Mg2Zn2SeS3 (P3m1): volume per atom against biaxial strain in the (10-10) plane

Exercise: at which biaxial strain in the (10-10) plane does the volume per atom of Mg2Zn2SeS3 (P3m1) reach 21.96 Å³, within 0.03 Å³? We answer this with PBEsol calculations in Quantum ESPRESSO 7.5. Consider only 0, +0.8, +1.6 and +2.4 %, since runs at any other setting are not possible here.

The first run, at 0 %, gives 21.57 Å³.

With the value too low, the next setting is chosen on the side indicated by the fact that stretching a crystal usually gives it more volume. This is +1.6 %, and the result is 21.94 Å³. The tolerance is satisfied, and the search is complete.